## On the biaxial strain in the (110) plane required for a given density in Co2NiSi6 (I4/mmm)

At which biaxial strain in the (110) plane does the density of Co2NiSi6 (I4/mmm) reach 4.96 g/cm³, within 0.01 g/cm³? This was determined by PBE calculations in VASP. The available settings are limited to -0.8, 0, +0.8 and +1.6 %.

Starting at +0.8 %, the calculation returns 4.89 g/cm³. So far the value is too low. It is known that stretching a crystal usually lowers its density. The search therefore continues with 0 %, and the result is 4.93 g/cm³. According to a straight line through the last two values, the target should be met at roughly −0.60 %. The run at −0.8 %, the nearest setting available, gives 4.96 g/cm³. The tolerance is satisfied with this run, which concludes the search after three runs.

The following table gives all runs described above, in the order in which they were made.

```
strain (%)  density (g/cm³)
0.8                    4.89
0                      4.93
−0.8                   4.96
```